Among 11 crystals that contain cadmium, one with a formation energy of -0.7190 eV/atom (tolerance 0.0600 eV/atom) is sought. The formation energy is calculated candidate by candidate using PBEsol in Quantum ESPRESSO 7.5.

Earlier calculations give the following volume per atom for the candidates:

```
candidate,structure,volume per atom (Å³)
Zn3CdTe2S2,Cmm2,24.7
ZnIn4CdS8,F-43m,22.0
Cd12TeSeS10,P1,25.8
Cd6Se5S,P3m1,27.7
Cd3HgTe3Se,R3m,32.9
TiCd2SnO6,R3,12.4
Zn3CdSeS3,P3m1,21.3
LiCd,R-3m,18.7
Cd6Te3Se2S,P3m1,30.6
Mg3CdF8,Cmmm,12.0
Zn5Cd2S7,R3m,20.7
```

The choice is guided by earlier results for crystals that contain cadmium: in these, the formation energy is mostly higher where the volume per atom is larger.

Cd3HgTe3Se is tried first and gives -0.3304 eV/atom. This is too high, so a crystal with a smaller volume per atom is tried next: Cd6Te3Se2S, whose volume per atom is 30.6 Å³. It gives -0.4431 eV/atom. On a linear estimate, the target corresponds to a volume per atom near 25.0 Å³. Among the remaining crystals Zn3CdTe2S2 is closest, at 24.7 Å³, and its result is -0.5128 eV/atom. The result exceeds the target, so a crystal with a smaller volume per atom is needed. ZnIn4CdS8, with 22.0 Å³, gives -0.6483 eV/atom. A straight line through the last two results puts the target at a volume per atom of about 20.6 Å³. Of the candidates left, Zn5Cd2S7 comes nearest (20.7 Å³), and it gives -0.7425 eV/atom. The search is complete after five runs, as this is the crystal sought.